## Controlling the strain normal to the plane of SiC (P6_3mc) with the biaxial strain in the (10-10) plane

For SiC (P6_3mc), we look for the biaxial strain in the (10-10) plane that brings the strain normal to the plane to −0.16 %, allowing a tolerance of 0.03 %. Each run is a PBEsol calculation in the unnamed plane-wave code. We are restricted here to a fixed set of settings, namely -1, -0.5, +0.5 and +1 %.

Our starting point is −0.5 %. There the result is 0.18 %. The result is too high. Physics helps with the next choice here: a crystal that is stretched in a plane usually gets thinner across it. Following this, we move to +1 %, which gives −0.34 %.

If we draw a straight line through the last two results, it meets the target near +0.48 %. We therefore run at +0.5 %, the closest available setting, and obtain −0.17 %. This value is close enough to the target, so the search is finished.